For Sn6SeS5 (Amm2), the lattice parameter b depends on the pressure. The search seeks a lattice parameter b of 4.055 Å, within 0.002 Å. The calculations use VASP 6.6.1 with PBEsol. Runs can be made at 0, 0.5, 1 and 2 GPa only.

The first run is made at 0 GPa. The result is 4.065 Å. The result so far was too high. Since pressure usually shortens the lattice parameters, the next run used 1 GPa. It gave 4.045 Å. The last two runs define a straight line. It meets the target at about 0.50 GPa. The next run is at 0.5 GPa, the nearest setting. The result is 4.054 Å. The search ends at 0.5 GPa. The value there is 4.054 Å, which meets the target.